The formation energy of LaNi5 (P6/mmm) as a function of the share of Ni replaced by Pt

We want to find the share of Ni replaced by Pt at which the formation energy of LaNi5 (P6/mmm) reaches -0.292 eV/atom, within 0.020 eV/atom. To answer this, we run PBE calculations in VASP. Calculations can be run only at the settings 0, 20, 60, 80 and 100 %.

At 60 %, the first calculation yields -0.626 eV/atom. The result falls short of the target, and we do not yet know which way to go. So we try 20 %, where the value is -0.458 eV/atom. Since the last step went the right way without going far enough, we take 0 %, further along. It yields -0.286 eV/atom. This is within the tolerance, so the search ends here. To hit -0.292 eV/atom exactly, interpolation between the runs suggests a setting of about 0.7 %.